Among 9 crystals of space group Cm, the one sought has a band gap of 2.55 eV, allowing 0.10 eV. Its band gap is obtained candidate by candidate with SCAN in VASP. All structures were first relaxed with PBEsol. Each candidate's mean atomic mass, known beforehand, is given in the following table.

```
candidate    mean atomic mass (u)
Al2In3SbP4                   64.4
AlBiO3                       56.8
MgGeO3                       29.0
K4Sb3Br3                     76.1
Cs4Sb3Br3                   113.7
MgVAsO6                      27.4
In4Br3N3                     74.1
Rb4Sb3Br3                    94.7
Y3ScSi6N8O6                  28.7
```

In earlier results for crystals of space group Cm, crystals whose mean atomic mass is higher mostly had a smaller band gap. The search follows this rule within the family.

1. Cs4Sb3Br3 comes first. Its band gap is 0.00 eV.
2. With the result too low, AlBiO3 is chosen for its lower mean atomic mass of 56.8 u. It returns 2.08 eV.
3. The value is below the target. A candidate with a lower mean atomic mass, MgGeO3 at 29.0 u, gives 0.58 eV.
4. Against expectation, the result for MgGeO3 moves away from the target, so mean atomic mass is not the only influence. Since the result falls short of the target, MgVAsO6 follows, its mean atomic mass being lower at 27.4 u. The result is 2.51 eV.

The search ends here, since this crystal meets the target of 2.55 eV.